The strain along [11-20] under uniaxial stress is sought at which TaB2 (P6/mmm) has a volume per atom of 9.20 Å³ within 0.01 Å³. Each run is an r2SCAN calculation in VASP 6.6.1. The choice of setting is restricted to 0, +1.2, +2.4 and +3.6 %.

A first run at 0 % yields 9.14 Å³.

With the value too low and given that stretching a crystal usually gives it more volume, the next run uses +1.2 %. It gives 9.19 Å³. The target 9.20 Å³ is met within the tolerance, which ends the search after two runs.